Goal: find the biaxial strain in the (0001) plane at which WMoSe4 (P-6m2) has a minimum direct gap of 1.106 eV within 0.020 eV, using LDA calculations in FLEUR MaX-R8.1. Before the calculations, each structure was relaxed with PBE+D3(BJ). Sampling is restricted to -1.2, 0, +1.2 and +2.4 %, with nothing in between.

Starting at 0 % yields 1.337 eV. That is too high, and one run does not show which way to go, so a second run follows at +2.4 %. It gives 1.113 eV. The target of 1.106 eV is met within the tolerance, and the search is complete after two runs.